### Search over thickness of a film with (100) faces for a given minimum direct gap of V2O5 (Pmmn)

The runs below seek the thickness of a film with (100) faces at which V2O5 (Pmmn) has a minimum direct gap of 2.529 eV, within 0.008 eV. All of them were carried out with PBEsol in the unnamed plane-wave code. Calculations in this data set can be run only at 3.5, 5.3, 7.1 and 8.8 Å, and no intermediate settings are available.

Starting at 8.8 Å, the value obtained is 1.507 eV. The search began at one end of the settings, where the result turned out too low. Only one direction was left open after that, and the following run, at 7.1 Å, gave 2.095 eV. The previous step was in the right direction but too small. A run further on, at 5.3 Å, returns 2.527 eV. This is within the tolerance of the target, so the search ended here after three runs.